Among 12 crystals that contain hafnium, one with a density of states near the Fermi level of 1.77 states/eV per atom within 0.02 states/eV per atom is sought. MS2 calculations in GPAW treat one candidate at a time. The table lists the mean nearest-neighbour distance of every candidate, taken from earlier calculations.

| candidate | structure | mean nearest-neighbour distance (Å) |
|---|---|---|
| HfAl | Cmcm | 2.74 |
| HfRu | CsCl type | 2.78 |
| Hf2CoNi2Si4 | Imm2 | 2.38 |
| HfIr | P4/mmm | 2.82 |
| HfC | NiAs type | 2.36 |
| HfC | rock salt | 2.31 |
| HfN | rock salt | 2.25 |
| HfMo | CsCl type | 2.85 |
| HfB2 | P6/mmm | 2.03 |
| HfPt2Sn | Heusler | 2.84 |
| Hf2CoPt2Si4 | Imm2 | 2.43 |
| HfNi2Sn | Heusler | 2.68 |

In earlier results for crystals that contain hafnium, those whose mean nearest-neighbour distance is larger mostly have a higher density of states near the Fermi level. The selection follows this rule, restricted to crystals that contain hafnium.

The first candidate is HfRu, with a density of states near the Fermi level of 0.20 states/eV per atom. The result falls short of the target. Next is HfMo, whose mean nearest-neighbour distance is larger at 2.85 Å, and it gives 1.78 states/eV per atom. This matches the target of 1.77 states/eV per atom within the tolerance, so the crystal is the one looked for.